This search aims to identify, among 10 crystals that contain silicon, one whose volume per atom equals 12.22 Å³ within 0.10 Å³. The volume per atom of each candidate is computed individually with revPBE+D3(BJ) in VASP. The mean atomic mass is already known for each candidate and is listed in the following table.

| candidate | mean atomic mass (u) |
|---|---|
| MoSi2 (P6_222) | 50.71 |
| MoSi2 (I4/mmm) | 50.71 |
| SiO2 (P3_221) | 20.03 |
| SiC (wurtzite) | 20.05 |
| TiSi2 (Fddd) | 34.68 |
| GaIr3Si2 (P6/mmm) | 117.09 |
| Ni2Si (Pnma) | 48.49 |
| TaSi2 (P6_422) | 79.04 |
| WSi2 (I4/mmm) | 80.00 |
| SiO (CsCl type) | 22.04 |

In earlier results for crystals that contain silicon, the volumes per atom and mean atomic masses mostly rise together: a higher mean atomic mass goes with a larger volume per atom. The search draws on this.

1. The first crystal taken up is GaIr3Si2, and its volume per atom is found to be 15.62 Å³.
2. To bring the result down, a candidate with a lower mean atomic mass is needed. The next calculation is for MoSi2 (P6_222), with a mean atomic mass of 50.71 u, and gives 12.79 Å³.
3. A linear estimate through the last two points indicates a mean atomic mass of about 37.34 u for the target. The remaining candidate nearest to this is TiSi2, at 34.68 u, which gives 13.17 Å³.
4. Contrary to the rule of thumb, the calculation for TiSi2 moved the result away from the target. The mean atomic mass is thus not all that matters, and further candidates are examined. Since the value exceeds the target, the next candidate should have a lower mean atomic mass. The calculation for SiO2, whose mean atomic mass is 20.03 u, gives 12.29 Å³.

This lies within the tolerance, and the crystal is accordingly the one being looked for.